### Finding the biaxial strain in the (0001) plane that gives HfWSiC (R3m) the wanted strain normal to the plane

To find the biaxial strain in the (0001) plane that brings the strain normal to the plane of HfWSiC (R3m) to 1.03 %, within a tolerance of 0.20 %, a sequence of r2SCAN calculations was run with VASP 6.6.1. It should be kept in mind that the available settings are limited to -1.6, -0.8, +0.8 and +1.6 %.

The search begins at +0.8 %, where the result is -0.83 %. The result so far was too low, and since a crystal that is stretched in a plane usually gets thinner across it, the next run used -1.6 %, which gave 1.91 %. Drawing a straight line through the last two points suggests roughly -0.83 %, so the run is made at the nearest setting, -0.8 %, which yields 0.93 %. Since this meets the target of 1.03 % within the tolerance, the search ended here, having required three runs in all.